Screening single layers for a target in-plane Young's modulus

Which of 13 single layers has an in-plane Young's modulus of 84.32 N/m? A deviation of up to 4.00 N/m is accepted. The in-plane Young's modulus is computed with PBEsol in GPAW 26.7.0, for one crystal after another. Earlier calculations provide the starting data. The table lists the mean nearest-neighbour distance for each candidate.

```
candidate  mean nearest-neighbour distance (Å)
AlN                                     1.8036
PbIF                                    2.8010
SnI2                                    3.1630
ZnCl2                                   2.4453
GeI2                                    2.9786
PtO2                                    2.0253
CdBi2Se4                                2.8227
SrBi2Se4                                2.9379
Cs2O                                    2.8215
In2GeTe4                                2.8775
GaAgSeS                                 2.4156
PbI2                                    3.2135
SnPbSe2                                 2.7198
```

The choice of candidates is guided by earlier results for single layers. In these, the in-plane Young's modulus is mostly lower when the mean nearest-neighbour distance is larger. The first calculation is for SrBi2Se4. The in-plane Young's modulus is 77.01 N/m. Since the value is too low, the next crystal needs a smaller mean nearest-neighbour distance. In2GeTe4 has a mean nearest-neighbour distance of 2.8775 Å. Its calculated value is 84.00 N/m. The sought crystal has been found. No further candidates are checked.